**The share of As replaced by P at which AlGaIn2As4 (P-42m) attains a prescribed band gap**

This search seeks the share of As replaced by P for which the band gap of AlGaIn2As4 (P-42m) equals 1.12 eV within 0.05 eV. All runs are HSE06 calculations in VASP. Structure relaxation had been done separately with r2SCAN. Only the settings 0, 25, 50, 75 and 100 % are available for calculation.

The search starts at 25 %, which gives 1.33 eV. The value is too high. The direction is not yet known, so a further run is made at 50 %. It yields 1.53 eV. The value moved further from the target. The next run is therefore at 0 %, on the other side. It yields 1.12 eV. The deviation from 1.12 eV is within the tolerance. In total, the search took three runs.